The task is to find the pressure at which the density of Ta2NbCo9 (P4/mmm) reaches 11.502 g/cm³, within 0.040 g/cm³. This is answered by calculations with MACE-MPA-0 in MACE 0.3.16. Runs are possible at 0, 5, 10 and 15 GPa, and at no intermediate or other setting.

The search begins at 15 GPa, where the result is 11.829 g/cm³. It is known that pressure raises the density. As the value so far is too high, the next setting lies on the side this indicates, and the run at 10 GPa gives 11.630 g/cm³. A linear estimate from the last two results places the target at about 6.8 GPa. The closest setting available, 5 GPa, gives 11.416 g/cm³. Neither 5 GPa nor 10 GPa gives a result within the tolerance, although the target of 11.502 g/cm³ lies between them and they are neighbours among the available settings. The nearer one is 5 GPa, with 11.416 g/cm³. By linear interpolation, the target would be reached at about 7.0 GPa.